Search among 10 crystals of space group P-1 for a minimum direct gap of 0.328 eV, within 0.080 eV. Each minimum direct gap is calculated separately, with r2SCAN+D4 in the unnamed plane-wave code. Each candidate has a known mean nearest-neighbour distance from earlier work. The values are these:

| candidate | mean nearest-neighbour distance (Å) |
|---|---|
| HgH4C3NF2 | 1.43 |
| As2H2C9S2Cl2 | 1.45 |
| HC4BrN | 1.34 |
| H3Se2C4NO | 1.32 |
| HgH4C3I2N | 1.56 |
| H3C4S2NO | 1.29 |
| HgH4C3NCl2 | 1.48 |
| H5C9SClO | 1.27 |
| HgH4C3Br2N | 1.52 |
| H6C14SN2OF2 | 1.24 |

In crystals of space group P-1, the minimum direct gap is mostly larger where the mean nearest-neighbour distance is larger. Earlier results show this, and we use it to choose.

The search begins with H3C4S2NO, whose minimum direct gap is 1.370 eV. Since the result is too high, the next candidate has a smaller mean nearest-neighbour distance. This is H6C14SN2OF2, with 1.24 Å. Its result: 0.378 eV. That is close enough to 0.328 eV. This crystal is the answer.